The question is this. At what biaxial strain in the (111) plane does the strain normal to the plane of CdTe (rock salt) reach 1.6 %, within 0.2 %? We answer it with r2SCAN calculations in VASP 6.6.1. The available settings are -1.5, -0.75, +0.75 and +1.5 %. No others can be run.

The first run is at +0.75 %. It gives -0.8 %. So far the value is too low. Since a crystal that is stretched in a plane usually gets thinner across it, the search moves to -1.5 %. The result is 1.6 %. The target is met, so the search finishes.